The question is which share of Sr replaced by Ca brings the longitudinal speed of sound of SrTe (rock salt) to 3.77 km/s, within 0.02 km/s. Each run uses PBEsol in VASP. Only the settings 0, 25, 50, 75 and 100 % are available for runs.

The first run, at 25 %, gives 3.72 km/s. This is below the target. To find the direction, a second run follows at 0 %, giving 3.62 km/s. The change moved the result away from the target. At 75 %, on the opposite side, it is 3.95 km/s. One side of the target is at 25 %, the other at 75 %. The run at 50 %, between them, gives 3.83 km/s. The search ends without a match. The target of 3.77 km/s falls between the results for 25 % and 50 %, both outside tolerance. 25 % comes closest with 3.72 km/s, and linear interpolation puts the target at about 36 %.